This entry determines the biaxial strain in its plane at which the electron affinity of Bi4Te3S3 (single layer) reaches 4.86 eV, within 0.01 eV, using HSE06 calculations in VASP 6.6.1. Structural relaxation preceded these calculations and was done with PBEsol. Of all possible settings, only 0, +0.8, +1.6 and +2.4 % are covered by calculations.

The search begins at +2.4 %, with a result of 5.13 eV. Too high a value at the very first setting, which lies at one end of the range, leaves settings on one side only. Of these, +0.8 % is tried next and gives 4.95 eV. The last two runs, joined by a straight line, point to roughly 0.00 %. 0 % is the closest setting available and yields 4.86 eV. That result meets the target of 4.86 eV within the tolerance, so no further runs are needed.

For reference, the runs appear here in the order in which they were made.

| strain (%) | electron affinity (eV) |
|---|---|
| 2.4 | 5.13 |
| 0.8 | 4.95 |
| 0 | 4.86 |